Finding the strain along [1-100] under uniaxial stress at which ZrSnSe2S2 (P3m1) reaches the wanted transverse strain

We look for the strain along [1-100] under uniaxial stress at which ZrSnSe2S2 (P3m1) has a transverse strain of -0.36 %, within 0.05 %. All runs use PBE+D3(BJ) in VASP 6.6.1. Runs are possible only at -2, -1, +1 and +2 %.

Run 1 at -2 % gives 0.47 %. So far the result is too high, and a crystal that is stretched in one direction usually shrinks across it. The search therefore moves to +1 %, giving -0.23 %.

The last two runs, joined by a straight line, point to about +1.6 %. The nearest setting available is +2 %, which gives -0.46 %. The search ends without a match. Between the neighbouring settings +1 % and +2 % the result crosses -0.36 %, but neither falls within tolerance. +2 % comes closest, with -0.46 %, and a straight line between the two gives about +1.6 %.